The aim is to find, among 9 crystals that contain indium, a crystal whose band gap comes to 1.076 eV within 0.050 eV. The band gap of one candidate at a time is calculated with HSEsol in VASP. The geometries come from an earlier relaxation with LDA and were kept as they were for the present calculations. For every candidate, the mean atomic mass is known in advance and is listed in the following table.

\begin{tabular}{lrr}
\hline
candidate & structure & mean atomic mass (u) \\
\hline
In4Sb3P & P-43m & 107 \\
In2AsP & P3m1 & 84 \\
Ga2In2Te3Se & Fmm2 & 104 \\
Al2InSb3 & P3m1 & 89 \\
Sc2InN3 & P-3m1 & 41 \\
ScInN2 & P4/mmm & 47 \\
InSb & zinc blende & 118 \\
AlIn2Sb3 & P3m1 & 104 \\
AlGaIn2Sb4 & R3m & 102 \\
\hline
\end{tabular}

Among crystals that contain indium, earlier results indicate that a higher mean atomic mass mostly goes with a smaller band gap, so the search was steered by the mean atomic mass of each candidate.

The search begins with Ga2In2Te3Se, and the calculation gives 0.000 eV. Being below the target, this calls for a lower mean atomic mass. The next candidate is therefore ScInN2, whose mean atomic mass of 47 u leads to 1.711 eV. That result is too high, so the next candidate is a crystal with a higher mean atomic mass: In2AsP, whose mean atomic mass is 84 u. It gives 0.849 eV. The search ended after three runs without a match. Taken together, the results so far and the rule that guided the search point to a crystal with a mean atomic mass between 47 u and 84 u, but none of the untried candidates falls in that range. The closest result was that of In2AsP, at 0.849 eV.